Problem: at which pressure does the lattice parameter c of VPb2Se2ClO8 (P2_1) reach 10.580 Å, within 0.030 Å? I answer this with PET-OMat-S calculations in UPET. Only the following settings can be computed: 0, 2, 4 and 6 GPa.

A first run at 0 GPa yields 10.907 Å. With the value too high, I use the fact that pressure usually shortens the lattice parameters and pick 2 GPa next. This gives 10.662 Å.

Still not far enough. I move on to 4 GPa and obtain 10.504 Å. Since 2 GPa and 4 GPa are adjacent settings whose results straddle the target of 10.580 Å, and both fall outside the tolerance, no setting succeeds. I report 4 GPa as the closest, with 10.504 Å, and an interpolated estimate of about 3.0 GPa.